Adjusting share of Cu replaced by Co to reach a chosen density of states near the Fermi level in Cu (fcc)

Goal: a density of states near the Fermi level of 1.134 states/eV per atom (within 0.001 states/eV per atom) for Cu (fcc), to be reached by adjusting the share of Cu replaced by Co. All runs used PBEsol in GPAW. We could run the calculations at 0, 50, 75 and 100 %, and at no other settings.

The first run, at 50 %, gave 1.040 states/eV per atom.

Since the value was too low and one run gave no direction, the next run was placed at 0 %. Result: 0.328 states/eV per atom.

Stepping the wrong way had made things worse, so 100 %, on the opposite side, was tried next and gave 1.137 states/eV per atom.

The results at 50 % and 100 % lay on either side of the target. A run at 75 %, between the two, gave 1.134 states/eV per atom.

The result lay within the tolerance, so the search stopped there.